The aim here is to find the biaxial strain in the (100) plane at which the in-plane stress of Ta2O5 (Pmmn) reaches -10.4 GPa, within 0.8 GPa. This is done with calculations using PBEsol in VASP 6.6.1. Only a fixed set of settings is available for the runs, namely -2, -1, +1 and +2 %.

A first run is made at -1 %, and it gives -5.0 GPa.

The current result is too high. From physics it is known that more stretching needs more tensile stress. Following this, the next run used -2 % and gave -10.2 GPa. This is within the tolerance of the target, so the search ends here.